At which biaxial strain in the (0001) plane does the in-plane stress of V3Sb2 (R-3m) come to 1.9 GPa? We accept results within 0.4 GPa. The calculations use MACE-MPA-0 in MACE 0.3.16. The runs are limited to -2, -1, +1 and +2 %.

We start at +2 %. The result is 3.6 GPa.

The value so far is too high. We know that more stretching needs more tensile stress. So the next run used +1 %. It gave 2.0 GPa. This result is within the tolerance. The search took two runs in total.